This entry searches 12 crystals that contain niobium for one with a volume per atom of 10.7 Å³, allowing 0.3 Å³. I calculate candidates in turn with r2SCAN, using the unnamed plane-wave code.

The following table gives the known mean atomic mass for every candidate.

| candidate | structure | mean atomic mass (u) |
|---|---|---|
| Ta2Nb5VN8 | P3m1 | 61.8 |
| TaNbO5 | Cmmm | 50.6 |
| Nb8In | I4/mmm | 95.3 |
| Zr3TiNb2N6 | C2/m | 49.3 |
| TiTaNb2C4 | P3m1 | 57.8 |
| TiNbCu2 | Pmmm | 67.0 |
| NbFeO4 | P2/c | 35.5 |
| LiNbO3 | C2/c | 29.6 |
| TiNb2VO8 | Cmm2 | 34.4 |
| LaNbSe4 | I4_1/a | 91.3 |
| ZrNb2CN2 | P3m1 | 52.8 |
| HfNb2CN2 | P3m1 | 67.4 |

Earlier results for crystals that contain niobium show that those with a higher mean atomic mass mostly have a larger volume per atom. This guides the choice of the next candidate. The calculation for Nb8In, the first candidate, gives 18.5 Å³. Above target. The next choice is TiNbCu2, with a lower mean atomic mass of 67.0 u, giving 14.4 Å³. The last two results, on a straight line, call for a mean atomic mass near 41.5 u. NbFeO4 comes closest with 35.5 u and gives 10.9 Å³. So this is the crystal that fits the target of 10.7 Å³. The search ends after three runs.